**Which of the crystals of space group P3m1 has the wanted minimum direct gap**

The task is to pick from 10 crystals of space group P3m1 the one whose minimum direct gap is 1.3 eV, to within 0.1 eV. Each candidate in turn is calculated with rSCAN, using GPAW. The geometries come from an earlier relaxation with rev-vdW-DF2. We already have the mean atomic mass for all candidates. The table lists it.

| candidate | mean atomic mass (u) |
|---|---|
| W3MoSe6S2 | 99 |
| ZrPbCO | 82 |
| Zn2GeSe3 | 73 |
| Mo2Te3S | 101 |
| Zn2GeTe3 | 98 |
| CdPbS2 | 96 |
| GeBi3SbSe7 | 115 |
| BePbS2 | 70 |
| Zn2GeS3 | 50 |
| ScGe2SbTe5 | 106 |

A guide for crystals of space group P3m1: when the mean atomic mass is higher, the minimum direct gap is mostly smaller. Earlier results show this. CdPbS2 is tried first. Its minimum direct gap is 1.8 eV. Since the value is too high, the next candidate has a higher mean atomic mass. That is GeBi3SbSe7, with 115 u. Its result is 0.4 eV. The last two results, joined by a straight line, point to a mean atomic mass of about 103 u. Nearest among the remaining crystals is Mo2Te3S, with 101 u. Its result is 0.6 eV. This lies below the target. We move to a lower mean atomic mass and pick Zn2GeTe3 (98 u). It gives 1.3 eV. That matches the target of 1.3 eV. The search ends here.